The strain normal to the plane of SiSn (rock salt) as a function of biaxial strain in the (001) plane: locating the target

For SiSn (rock salt), we are looking for the biaxial strain in the (001) plane that gives a strain normal to the plane of -0.07 % within 0.02 %. Each run is a PBE calculation in GPAW. We can carry out the calculations at -1.5, -0.75, +0.75 and +1.5 %, and at no other settings.

At +1.5 %, the starting point, the result is -0.15 %. Our current value is too low, and a crystal that is stretched in a plane usually gets thinner across it. That tells us which side to search, so the next setting was +0.75 %, giving -0.06 %.

This is close enough to the target of -0.07 %, and we stop after two runs. If we interpolate between the runs, a value of exactly -0.07 % corresponds to about +0.833 %.